The search covers 11 crystals that contain nickel and seeks a volume per atom of 9.918 Å³, within 0.200 Å³. Each step is one PBEsol calculation in the unnamed code. For all candidates, the mean atomic mass is already available:

| candidate | structure | mean atomic mass (u) |
|---|---|---|
| Al3Ni2Ag | P4/mmm | 51.0 |
| Ni3Sn3Bi | Cm | 105.9 |
| Ni3Sn2S2 | R-3m | 68.2 |
| FeNi6Pt | Pmm2 | 75.4 |
| Ti4NiPt3Ge4 | P-43m | 93.8 |
| TiNi | Cmcm | 53.3 |
| Ni3Ag4Rh | R3m | 88.8 |
| Ni6Cu2PdSn3 | P-3m1 | 78.5 |
| Cd2NiH4 | Cmmm | 41.1 |
| Ni3Ag3Sn2 | Pmm2 | 92.1 |
| NiPdGe | Pmn2_1 | 79.2 |

In earlier results for crystals that contain nickel, mean atomic masses and volumes per atom mostly rise together. A higher mean atomic mass thus suggests a larger volume per atom.

First candidate: NiPdGe, with 13.149 Å³. To lower the result, the next crystal has a lower mean atomic mass: Al3Ni2Ag, 51.0 u, giving 13.098 Å³. The value exceeds the target, so the choice moves to a lower mean atomic mass. Cd2NiH4 (41.1 u) gives 9.882 Å³. This is the crystal sought, and the search stops here after three runs.